Finding the biaxial strain in the (0001) plane that gives TiNbAlC (P-6m2) a target density

I look for the biaxial strain in the (0001) plane at which the density of TiNbAlC (P-6m2) comes to 5.41 g/cm³, within 0.01 g/cm³, using PBEsol in Quantum ESPRESSO. The available settings are -1, -0.5, 0, +0.5 and +1 %, and I have no runs between them.

My first run is at 0 % and yields 5.37 g/cm³. So far the result is too low, and stretching a crystal usually lowers its density. I therefore tried -0.5 % next and got 5.41 g/cm³. This falls within the tolerance, so I ended the search.